# Crystals that contain lead: looking for a chosen formation energy

I look for a formation energy of -0.506 eV/atom, within 0.080 eV/atom, among 12 crystals that contain lead. The calculations are done with PBEsol in the unnamed plane-wave code, one crystal at a time.

Earlier calculations give me the volume per atom for each candidate, as follows.

| candidate | volume per atom (Å³) |
|---|---|
| In2Pb3O6 (I4/mmm) | 15.86 |
| Sr2FePbO6 (I4/m) | 12.84 |
| NbPbS2 (P6_3/mmc) | 21.28 |
| Sn3PbS4 (Pm-3m) | 24.16 |
| ZrNb2Pb3O9 (Cm) | 13.60 |
| Si14SnPb (P-42m) | 21.76 |
| Be4PbSe4S (Imm2) | 19.43 |
| Si7Pb (R3m) | 21.96 |
| GeSnPb2Se4 (P4/mmm) | 26.42 |
| CoSnPb (Ima2) | 18.95 |
| Ge15Pb (P3m1) | 23.80 |
| Zn2Pb2SeS3 (P3m1) | 26.22 |

Within crystals that contain lead, earlier results point to a trend: the volume per atom and the formation energy mostly increase together. I choose the next candidate with this in mind.

Starting with Be4PbSe4S, I get -0.646 eV/atom.

The value falls short, so I look for a larger volume per atom and pick NbPbS2, at 21.28 Å³. Its result is -0.992 eV/atom.

Contrary to what the rule of thumb suggests, NbPbS2 is further from the target than before. The volume per atom alone does not settle the matter, so I go on. Since the value lies below the target, I choose a crystal with a larger volume per atom. This is Sn3PbS4 (24.16 Å³), which gives -0.478 eV/atom.

That meets the target -0.506 eV/atom within the tolerance, so the search ends with this crystal.